### Biaxial strain in the (001) plane needed for a given mean nearest-neighbour distance in TiAl3 (I4/mmm)

At what biaxial strain in the (001) plane does the mean nearest-neighbour distance of TiAl3 (I4/mmm) come to 2.604 Å, within a tolerance of 0.008 Å? Calculations with MACE-MPA-0 in MACE 0.3.16 are used to find out. For this question the available runs cover -3, -1.5, 0, +1.5 and +3 % only.

The search begins at 0 %, where the result is 2.687 Å. So far the result is too high. It is known that stretching a crystal usually moves its atoms apart, so -3 % is the natural next step, and it gives 2.606 Å. With this the result falls inside the tolerance, so no further runs are needed.